The aim was to find the strain along [010] under uniaxial stress that brings the transverse strain of Si3GeSn2 (Imm2) to 0.425 %, within a tolerance of 0.050 %, on the basis of PBEsol calculations carried out in GPAW. Runs can be carried out only at -2, -1, +1 and +2 %, with no intermediate settings.

Starting at -1 %, we obtain 0.230 %. It is known that a crystal that is stretched in one direction usually shrinks across it. As the value reached so far is too low, the search moves to the side this points to, where -2 % gives 0.458 %. Since this is within the tolerance, the search is complete after two runs. Interpolated between the runs, the setting giving precisely 0.425 % lies at about -1.86 %.